Find which of 13 crystals that contain niobium has a formation energy within 0.10 eV/atom of -2.60 eV/atom. Each candidate is calculated in turn, using PBEsol in Quantum ESPRESSO.

The candidates are listed below with their mean atomic mass, which is known beforehand.

| candidate | structure | mean atomic mass (u) |
|---|---|---|
| NbVWS8 | Cm | 53 |
| NbW3 | Cu3Au type | 161 |
| Ta2Nb3V2C7 | R3m | 59 |
| TiNb2Al9 | C2/m | 40 |
| TiNbO4 | P4/mmm | 34 |
| Nb2Mo2CO3 | P3m1 | 55 |
| Ta3Nb3As4C2 | P-3m1 | 95 |
| NbAl2 | I4/mmm | 49 |
| TaNbC2 | P3m1 | 74 |
| Li4TaNb3O12 | R3 | 34 |
| LiNbO3 | Pna2_1 | 30 |
| Nb3Mo4 | C2/m | 95 |
| Nb2F | Fmmm | 68 |

Earlier results for crystals that contain niobium show that those with a higher mean atomic mass mostly have a higher formation energy. This guides the choice.

The first candidate is Nb3Mo4. Its formation energy comes out at -0.09 eV/atom.

Since the value exceeds the target, we choose a lower mean atomic mass: LiNbO3 (30 u), which gives -2.63 eV/atom.

This crystal therefore meets the requirement, which ends the search.